We determine the biaxial strain in the (0001) plane at which Al2PN (P3m1) has a volume per atom of 16.232 Å³. The tolerance is 0.060 Å³. Calculations use RPBE as implemented in GPAW. Calculations are available only at -2.4, -1.2, 0, +1.2 and +2.4 %.

The first run, at 0 %, gives 15.630 Å³.

The result to date is too low. The next step follows from the fact that stretching a crystal usually gives it more volume. Setting +2.4 % gives 16.200 Å³. The target, 16.232 Å³, is thus met within the tolerance. In total the search took two runs.